Biaxial strain in the (0001) plane as a control of the minimum direct gap in BN (P6_3/mmc)

The aim is the biaxial strain in the (0001) plane that brings the minimum direct gap of BN (P6_3/mmc) to 3.49 eV within 0.01 eV. The calculations use LDA in GPAW. Calculations are available only at -0.75, 0, +0.75 and +1.5 %.

The first run, at 0 %, gives 3.43 eV. The value is too low. One run cannot indicate the direction, so we add a second run at -0.75 %, which gives 3.49 eV. With this, the search for 3.49 eV is complete after two runs.